For ZnSe (rock salt) I look for the pressure that brings the mean nearest-neighbour distance to 2.6573 Å within 0.0040 Å. The runs are r2SCAN calculations done in VASP. Calculations can be done at 0, 2, 4 and 8 GPa and at no other settings.

The first run, at 4 GPa, gives 2.6192 Å.

With the value too low at this point, I use the fact that pressure usually brings the atoms closer together. Accordingly I run 0 GPa next, which gives 2.6584 Å. The result falls inside the tolerance, and I stop the search at this point.